# Search over pressure for a chosen lattice parameter a of CaZn2Sb2 (P-3m1)

The question is which pressure brings the lattice parameter a of CaZn2Sb2 (P-3m1) to 4.41 Å, within 0.01 Å. Each run uses PET-OMat-S in UPET. The search is limited to runs at 0, 2, 4 and 6 GPa.

A first calculation at 0 GPa yields 4.52 Å.

Because pressure usually shortens the lattice parameters, a value that is too high points to 2 GPa. That setting gives 4.46 Å.

A linear estimate from the last two runs puts the target near 3.7 GPa. The closest setting, 4 GPa, yields 4.41 Å.

That meets the target of 4.41 Å within tolerance. The search stops here, after three runs.

All runs, in the order made:

| pressure (GPa) | a (Å) |
|---|---|
| 0 | 4.52 |
| 2 | 4.46 |
| 4 | 4.41 |